# Finding the pressure that gives Li2AgP (P6_3/mmc) a set volume per atom

The task was to find the pressure that brought the volume per atom of Li2AgP (P6_3/mmc) to 15.279 Å³, within 0.060 Å³. Calculations were done with PBE in VASP 6.6.1. Runs were possible only at 0, 1.5, 3 and 4.5 GPa.

The first run, at 0 GPa, gave 15.709 Å³.

Because pressure lowers the volume per atom, and the value so far was too high, we moved to 3 GPa. It gave 14.900 Å³.

Following a straight line through the previous two runs to about 1.6 GPa, we ran at the nearest setting, 1.5 GPa, and obtained 15.278 Å³.

This met the target of 15.279 Å³ within the tolerance after three runs in total.